VASP calculations with PBE guide the search. The target is a volume per atom of 9.35 Å³ for VCrW2N4 (Pmm2), within 0.01 Å³. We vary the strain along [100] under uniaxial stress. The runs exist for -1, 0, +1 and +2 %, and for no other settings.

We begin with 0 %. This gives 9.40 Å³. Here stretching a crystal usually gives it more volume. Our result is too high, so -1 % is the sensible next step. It yields 9.35 Å³. This lies within the tolerance of the target, so the search ends.